### Searching among crystals of space group R-3c that contain oxygen for a target mean nearest-neighbour distance

The search covers 11 crystals of space group R-3c that contain oxygen, looking for a mean nearest-neighbour distance of 1.969 Å within 0.020 Å. I calculated the mean nearest-neighbour distance for one candidate at a time, with PBE+D3(BJ) in SIESTA. For each candidate, the mean atomic mass is already known, as listed below.

| candidate | mean atomic mass (u) |
|---|---|
| LaAlO3 | 42.78 |
| CaGeO3 | 32.14 |
| CaCO3 | 20.02 |
| CaSiO3 | 23.23 |
| Ga2O3 | 37.49 |
| AlGaO3 | 28.94 |
| ZnCO3 | 25.08 |
| Al2O3 | 20.39 |
| AlInO3 | 37.96 |
| NaNO3 | 17.00 |
| CdCO3 | 34.48 |

Earlier results for crystals of space group R-3c that contain oxygen show that those with a higher mean atomic mass mostly have a larger mean nearest-neighbour distance. That gives a sensible way to choose which candidate to try.

1. The search begins with NaNO3. Its mean nearest-neighbour distance is 1.504 Å.
2. Too low, so the next choice is a crystal whose mean atomic mass is higher. That is CdCO3, at 34.48 u, and it comes out at 1.509 Å.
3. Since the value falls short, the next candidate is LaAlO3, whose mean atomic mass of 42.78 u is higher. The result is 2.031 Å.
4. Too high, so the next choice is a crystal whose mean atomic mass is lower. That is AlInO3, at 37.96 u, and it comes out at 1.956 Å.

This is close enough to the target of 1.969 Å, so the search ends here, after four runs.